At which volume per atom does the pressure of Na2S (antifluorite) reach -1.2 GPa, within 0.1 GPa? We answer this with PBEsol+D3(BJ) calculations in VASP. The calculations are limited to a fixed set of settings, namely 20.778, 21.643, 22.076 and 22.509 Å³.

The search begins at 20.778 Å³, with a result of 1.6 GPa. It is well established that a smaller volume means a higher pressure. With the current value too high, the sensible next choice is 22.076 Å³, and it yields -0.6 GPa.

A linear estimate from the last two results puts the target near 22.43 Å³. We therefore run at 22.509 Å³, the closest available setting, and obtain -1.2 GPa. This is close enough to the target of -1.2 GPa, within the tolerance, and the search ends after three runs.